Selecting among crystals with the zinc-blende structure by transverse speed of sound

The runs below search 12 crystals with the zinc-blende structure for one with a transverse speed of sound of 1.450 km/s, within 0.090 km/s. Candidates are taken in turn, and each is calculated with MACE-MPA-0 in MACE 0.3.16.

Before any calculation of the target property, the mean atomic mass of every candidate was already available, as listed below.

| candidate | mean atomic mass (u) |
|---|---|
| SnC | 65.36 |
| AlAs | 50.95 |
| ZrC | 51.62 |
| GaAs | 72.32 |
| CdS | 72.23 |
| AlN | 20.49 |
| SrO | 51.81 |
| GaSb | 95.74 |
| GaP | 50.35 |
| GaN | 41.87 |
| GeSn | 95.67 |
| HgS | 116.33 |

Among crystals with the zinc-blende structure, earlier results indicate that a higher mean atomic mass mostly goes with a lower transverse speed of sound, so the search was steered by the mean atomic mass of each candidate.

The search begins with CdS, and the calculation gives 1.764 km/s. Being above the target, this calls for a higher mean atomic mass. The next candidate is therefore GaAs, whose mean atomic mass of 72.32 u leads to 2.556 km/s. Contrary to the rule of thumb, GaAs took the value further from the target. The mean atomic mass evidently does not decide the outcome by itself, and the search goes on. Being above the target, this calls for a higher mean atomic mass. The next candidate is therefore GeSn, whose mean atomic mass of 95.67 u leads to 1.853 km/s. From a straight line through the previous two points, the target should correspond to a mean atomic mass of about 109.06 u. The candidate nearest to this is HgS, with 116.33 u, which gives 1.459 km/s. This crystal is therefore the one the search was looking for, found after four runs.